An in-plane stress of -7.01 GPa, within 1.00 GPa, is targeted for ZrTi2N3 (I4/mmm) by varying the biaxial strain in the (001) plane. All runs were made in CP2K with PBE. The available settings are limited to -2, -1, +1 and +2 %.

At +1 %, a value of 5.76 GPa is obtained.
The value so far is too high. Since more stretching needs more tensile stress, the next run uses -2 %, which gives -13.96 GPa.
A straight line through the last two runs reaches the target at about -0.9 %. The nearest available setting is -1 %, which gives -6.55 GPa.
With this, the tolerance is satisfied and the search was stopped.